Which of 9 crystals that contain indium has a maximum zone-centre phonon frequency without LO shift of 679 cm⁻¹, within 20 cm⁻¹? To find out, I calculated the maximum zone-centre phonon frequency without LO shift of the candidates one at a time with MACE-MPA-0 in MACE.

As a starting point, here are the bulk moduli of the candidates from earlier calculations.

```
candidate    structure  bulk modulus (GPa)
ScInSe3             Cm                27.8
Ta4InTe4Se4      F-43m                53.4
In2SbP            R-3m                54.8
In2Ag3Sn        P4/mmm                54.0
In3CuAu2Sn6         Cm                46.3
Sr2TaInO6       P4/mmm               147.1
Al2In4Sb3P3       P3m1                54.4
AlGa3In4N8        P3m1               125.8
AlInO3            C2/m               141.5
```

Earlier results for crystals that contain indium show that those with a higher bulk modulus mostly have a higher maximum zone-centre phonon frequency without LO shift. I used this to guide the choice of candidates. The first candidate was AlInO3, for which the maximum zone-centre phonon frequency without LO shift came out as 741 cm⁻¹. As the value was too high, I moved to AlGa3In4N8, whose bulk modulus of 125.8 GPa is lower. It gave 692 cm⁻¹. The search can stop here, as this crystal matches the target value, 679 cm⁻¹.